Here we search among crystals. There are 8 crystals that contain silver to choose from. We want a formation energy of -1.830 eV/atom (within 0.070 eV/atom). Each calculation uses SevenNet 0.13.0 with SevenNet-l3i5 and covers one candidate.

We already know the mean atomic mass for every candidate. Here it is:

| candidate | mean atomic mass (u) |
|---|---|
| MgZnAgGe (F-43m) | 68 |
| Co3CuAg2Ir6 (Pm) | 134 |
| GaCuAgPt (Pmmm) | 109 |
| Ag2PdSiO4 (I-4m2) | 52 |
| Rb2TiAgF6 (Fm-3m) | 44 |
| Ag8OF3 (P-3m1) | 78 |
| YTaCu8Ag2 (R3m) | 83 |
| AgAsSe2 (P3m1) | 85 |

Among crystals that contain silver, a higher mean atomic mass mostly goes with a higher formation energy. This guides our choice.

First up: YTaCu8Ag2. We get a formation energy of -0.078 eV/atom. Above the target, so the next candidate should have a lower mean atomic mass. Rb2TiAgF6, at 44 u, gives -2.749 eV/atom. A linear estimate from the last two results points to a mean atomic mass near 57 u. The closest remaining candidate is Ag2PdSiO4, with 52 u. Its result is -0.632 eV/atom. So far, nothing fits. Our rule, applied to the results, narrows the mean atomic mass to the range from 44 u to 52 u. We have no untried crystal in that range. The best we found was Rb2TiAgF6, at -2.749 eV/atom.